**Finding the shear strain between [100] and [010] that gives WMoSi2Ge2 (Cmmm) the wanted mean nearest-neighbour distance**

I want to find the shear strain between [100] and [010] at which WMoSi2Ge2 (Cmmm) has a mean nearest-neighbour distance of 2.6341 Å, to within 0.0005 Å. The runs use PBE in CP2K 2026.2. For reference, the settings that can be run are 0, +0.75, +1.5 and +2.25 %. Values in between cannot be computed directly.

First run: at 0 %, the value is 2.6449 Å. The starting point was the extreme setting, and the value it produced was too high. Because no setting lies further out, the remaining candidates are all on one side. Running +0.75 % gives 2.6424 Å. The last step went the right way but not far enough, so the next run is at +1.5 %. It gives 2.6385 Å. The straight line through the two latest points crosses the target at roughly +2.35 %. At +2.25 %, the nearest setting, the value is 2.6343 Å. This meets the target of 2.6341 Å within the tolerance, which ends the search.